### Identification of a crystal of prescribed volume per atom among crystals of space group Pm

For 9 crystals of space group Pm, the volume per atom is computed one by one with PET-OMat-S+D3(BJ) using UPET 0.3.1, until a value of 11.31 Å³ within 0.20 Å³ is found.

Each candidate is listed with its mean atomic mass, which is known beforehand.

<table>
<tr><th>candidate</th><th>mean atomic mass (u)</th></tr>
<tr><td>AlIn3As2P2</td><td>73</td></tr>
<tr><td>Bi4SeS3Cl4</td><td>96</td></tr>
<tr><td>Mg4Te2SeS</td><td>58</td></tr>
<tr><td>Zn7HgTe8</td><td>105</td></tr>
<tr><td>ZrHfSn2S8</td><td>64</td></tr>
<tr><td>Bi2Sb2TeSe4S</td><td>114</td></tr>
<tr><td>Si3Ge3N8</td><td>30</td></tr>
<tr><td>As3PSe6</td><td>73</td></tr>
<tr><td>Al2InBSb4</td><td>83</td></tr>
</table>

Earlier results for crystals of space group Pm show that a higher mean atomic mass mostly goes with a larger volume per atom. This is used to guide the choice of candidates.

For Zn7HgTe8, the first candidate, a volume per atom of 29.01 Å³ is calculated. As the value lies above the target, Si3Ge3N8 is selected, having a lower mean atomic mass of 30 u. It gives 11.43 Å³. This crystal is accordingly taken as the one that was looked for, and no further crystals are examined.